Which of 16 crystals of four elements has an effective electron mass of 1.698 mₑ, within 0.050 mₑ? To answer this, RPBE calculations are run in SIESTA 5.4.2 on one candidate after another.

For each candidate, the minimum direct gap is already known from earlier calculations. These values are listed below.

<table>
<tr><th>candidate</th><th>minimum direct gap (eV)</th></tr>
<tr><td>Si2GeSnO8 (Pmmm)</td><td>1.2</td></tr>
<tr><td>LaSc2BiO6 (R32)</td><td>1.8</td></tr>
<tr><td>ZrTiSn2O6 (Amm2)</td><td>1.7</td></tr>
<tr><td>Sc4ZnCdO8 (F-43m)</td><td>3.0</td></tr>
<tr><td>RbPb2PBr2 (P-6m2)</td><td>0.4</td></tr>
<tr><td>MgCd3Se2S2 (P3m1)</td><td>1.2</td></tr>
<tr><td>ScAlGaN3 (Imm2)</td><td>2.0</td></tr>
<tr><td>Mg2ZrTiO6 (Amm2)</td><td>3.3</td></tr>
<tr><td>ZnHgSeS (R3m)</td><td>0.4</td></tr>
<tr><td>CaTi2PbO6 (P4/mmm)</td><td>2.0</td></tr>
<tr><td>KHf2BiO6 (Pmm2)</td><td>3.0</td></tr>
<tr><td>MgZnCd2O4 (Pm)</td><td>0.7</td></tr>
<tr><td>HfSi2SnO8 (Immm)</td><td>1.8</td></tr>
<tr><td>K2CuBiBr6 (Fm-3m)</td><td>1.5</td></tr>
<tr><td>LaYSc2O6 (R3)</td><td>4.1</td></tr>
<tr><td>CdPbTeSe (P3m1)</td><td>1.3</td></tr>
</table>

Among crystals of four elements, earlier results show that those with a larger minimum direct gap mostly also have a larger effective electron mass. This trend guided the choice of candidates.

1. The search begins with ScAlGaN3, for which the calculation gives 0.510 mₑ.
2. Since the result lies below the target, the next candidate should have a larger minimum direct gap. This is Mg2ZrTiO6, with 3.3 eV, and its calculation gives 0.530 mₑ.
3. With the result too low, LaYSc2O6 is chosen next for its larger minimum direct gap of 4.1 eV. It gives 1.671 mₑ.

This value meets the target within the tolerance, so this crystal is the one being looked for.